# Finding the biaxial strain in the (001) plane that gives MgZnAl4O8 (Cm) the wanted strain normal to the plane

We looked for the biaxial strain in the (001) plane at which the strain normal to the plane of MgZnAl4O8 (Cm) comes to −1.56 %, give or take 0.20 %. All runs were done with SevenNet-l3i5 in SevenNet. Keep in mind that results exist only at -1.5, -0.75, +0.75 and +1.5 %.

We start at −1.5 %, which gives 1.73 %.
So far the result is too high. We know that a crystal that is stretched in a plane usually gets thinner across it, so the search moves to +0.75 %. That run gives −0.80 %.
From the last two runs, a linear estimate gives roughly +1.43 %. The next run is at +1.5 %, the nearest available, and gives −1.56 %.
This is close enough to the target of −1.56 %, and the search ends after three runs.